At what pressure does the lattice parameter c of TiNb3O8 (Immm) come to 6.89 Å, within 0.01 Å? Calculations with revPBE in SIESTA answer this. The available settings are limited to 0, 4, 8 and 16 GPa.

The first run, at 0 GPa, gives 6.93 Å. Our current value is too high, and pressure usually shortens the lattice parameters. The search therefore moves to 4 GPa, which gives 6.89 Å. The result falls within the tolerance, so the search is finished after two runs.